Which of 8 films with (110) faces has an electron affinity of 2.2 eV, within 0.1 eV? We calculate the electron affinity with RPBE in PySCF, one candidate at a time. For the structure relaxation, PBEsol was used, which is not the method behind the values shown here.

For each candidate we already have the band gap from previous calculations:

| candidate | crystal structure | film | band gap (eV) |
|---|---|---|---|
| Cs3I2Br(110) | P4/mmm | 12.5 Å | 3.791 |
| CdSe(110) | zinc blende | 12.9 Å | 1.368 |
| AlSb(110) | zinc blende | 4.4 Å | 1.483 |
| LiAgCl2(110) | P4/mmm | 8.0 Å | 1.500 |
| In2SbP(110) | – | 8 Å, Sb at the surface | 0.604 |
| InP(110) | – | 8 Å, P at the surface | 1.412 |
| Zn2TeSe(110) | – | 8 Å, Te at the surface | 1.942 |
| EuS(110) | rock salt | 4.0 Å | 1.157 |

In earlier results for films with (110) faces, the band gap and the electron affinity mostly move in opposite directions, so a larger band gap points to a smaller electron affinity. This guides the choice. The first candidate is AlSb(110), with an electron affinity of 3.7 eV. That is too high. Moving to a larger band gap, we take Cs3I2Br(110), whose band gap is 3.791 eV. Its result is 1.2 eV. Too low. The next choice is Zn2TeSe(110), with a smaller band gap of 1.942 eV, and it yields 3.0 eV. The search ends without finding the crystal. As the rule guiding the search and the results so far suggest, its band gap should be between 1.942 eV and 3.791 eV. No candidate that has not yet been tried lies in this interval. Of the crystals computed, Zn2TeSe(110) gave the closest value, 3.0 eV.